Our task concerns SrTe (rock salt). We look for the strain along [111] under uniaxial stress at which its mean nearest-neighbour distance is 3.3578 Å, within 0.0007 Å. The calculations use PBE and run in VASP. Keep in mind that only a few settings are available. They are -1, 0, +1 and +2 %.

At +2 %, the first calculation yields 3.3712 Å. The current value is too high. Here the physics helps, since stretching a crystal usually moves its atoms apart. The next setting is therefore 0 %. It gives 3.3617 Å. A straight line through the two latest points crosses the target at roughly −0.8 %. So we go to −1 %, the nearest setting. This gives 3.3574 Å. This result is within the tolerance. No more runs are needed.